**Finding the thickness of a hydrogen-capped film with (10-10) faces at which SiGe3 (P6_3mc) reaches a chosen minimum direct gap**

This part asks at which thickness of a hydrogen-capped film with (10-10) faces the minimum direct gap of SiGe3 (P6_3mc) comes to 0.673 eV, with a tolerance of 0.060 eV. To answer this, calculations were run with PBE+D3(BJ) in VASP. The crystal structures used here had been relaxed beforehand with a different method, LDA. It should be kept in mind that runs are possible only at 3.4, 6.8, 10.2 and 13.6 Å.

Starting at 10.2 Å, the calculated value is 0.834 eV.

This is higher than the target. To see which direction helps, a second run is made at 6.8 Å, with a result of 1.157 eV.

This moved away from the target, so the next run goes in the other direction, to 13.6 Å. This gives 0.679 eV.

This is within the tolerance of the target, so the search ends here.